The uniaxial strain along x at which the energy above the undeformed crystal of GaN (wurtzite) attains 2.1 meV/atom, to within 0.6 meV/atom, is to be determined. For this purpose, calculations are carried out with LDA using the unnamed code. The settings open to calculation are restricted to -3, -2.4, -1.2 and −0.6 %.

A value of 7.5 meV/atom results from the first run, at −2.4 %. The value obtained so far is too high. Since the energy rises as the crystal is deformed further, the next run is made at −0.6 %, which gives 0.5 meV/atom. Since the target falls between the values obtained at −2.4 % and −0.6 %, a run at −1.2 %, which lies between these settings, follows. The result is 1.9 meV/atom. At −1.2 %, a value of 1.9 meV/atom is obtained, which meets the target. In all, three runs were required.